The question here is at which biaxial strain in the (0001) plane the band gap of MoTe2 (P6_3/mmc) reaches 0.93 eV, within 0.01 eV. We answer it with calculations using G0W0@PBE in VASP 6.6.1. The atomic positions and cell shapes were taken from a prior relaxation with rev-vdW-DF2. Keep in mind that runs exist for -0.75, 0, +0.75 and +1.5 % only.

A first calculation at 0 % yields 0.96 eV. That is too high, and one run alone does not show which way to go, so a second run is made at +1.5 %. It gives 0.90 eV. Drawing a straight line through the last two results, we expect the target at about +0.75 %. The run at +0.75 %, the nearest setting we can use, gives 0.93 eV. With this result the target of 0.93 eV is met, and the search ends.